Out of 12 crystals of space group Cmc2_1, the goal is one with a band gap of 3.298 eV, within 0.200 eV. Candidates are calculated one after another with LDA in VASP. Before these calculations, the structures had been relaxed with a different method, r2SCAN.

The mean atomic mass of each candidate, known in advance, is listed here.

```
candidate   mean atomic mass (u)
MoAsP                      67.28
Al2GaN3                    27.62
WAs2                      111.23
ScIn2N3                    52.77
Al2InN3                    35.13
TaAlO4                     45.32
ZnPbF4                     58.10
ScTaO4                     48.32
Ga3AsN2                    52.02
MoP2                       52.63
Hf3CoNiSi3                 92.17
BaZnF4                     46.45
```

Among crystals of space group Cmc2_1, a higher mean atomic mass has mostly gone together with a smaller band gap in earlier results, and we can use that to pick candidates. The first candidate is WAs2, and its band gap comes out at 0.000 eV. To bring the value up, the next candidate needs a lower mean atomic mass. That is MoAsP, with 67.28 u, which gives 0.000 eV. The result is below the target, so I moved to a crystal with a lower mean atomic mass, namely Al2GaN3 (27.62 u). That gives 3.402 eV. So this crystal is the one, found after three runs.